This section identifies which of 11 crystals that contain germanium has an effective electron mass of 0.36 mₑ, within 0.01 mₑ. We calculated candidates one by one with r2SCAN in the unnamed code. The candidates and their minimum direct gap, taken from earlier calculations, are given below.

| candidate | minimum direct gap (eV) |
|---|---|
| ZnGePbSe4 (I-4) | 1.31 |
| Ca2SiGeN4 (I-4) | 4.31 |
| GeSn4Te5 (I4) | 0.66 |
| Zn2GeSnAs4 (I-4) | 0.48 |
| Zn4SiGeSn2O12 (R3) | 2.50 |
| CaMgGe (half-Heusler) | 1.49 |
| Cu2GeSe2S (Cmc2_1) | 0.31 |
| Ca4GeN4 (P2_1/c) | 1.84 |
| Cu2GeTeS2 (Imm2) | 0.48 |
| ZrSiGe2O8 (C2/m) | 3.02 |
| Si4GeSn (P3m1) | 0.54 |

We guided the choice by a trend seen in earlier results for crystals that contain germanium. Those with a larger minimum direct gap mostly show a larger effective electron mass.

The first calculation, for GeSn4Te5, gives 0.19 mₑ. The result falls short of the target. Ca4GeN4, with its larger minimum direct gap of 1.84 eV, gives 0.38 mₑ. A straight line through the last two results puts the target at a minimum direct gap of about 1.72 eV. Of the remaining candidates, CaMgGe comes nearest (1.49 eV). It gives 0.36 mₑ. It is therefore the crystal we were looking for. The search took three runs.